PbTiO3 (cubic perovskite): setting the density through the choice of pressure

I searched for the pressure that gives PbTiO3 (cubic perovskite) a density of 8.44 g/cm³, accepting a deviation of 0.02 g/cm³. All runs used PBEsol with VASP. Calculations can only be run at the following settings: 0, 2.5, 5 and 10 GPa.

At 0 GPa, the calculation gives 8.35 g/cm³. Because pressure raises the density, and the current value is too low, the appropriate next step is 2.5 GPa. The run there gives 8.45 g/cm³. The search ends here, with 8.45 g/cm³ at 2.5 GPa, after two runs. For reference, interpolation between the calculated points puts the exact value of 8.44 g/cm³ at roughly 2.25 GPa.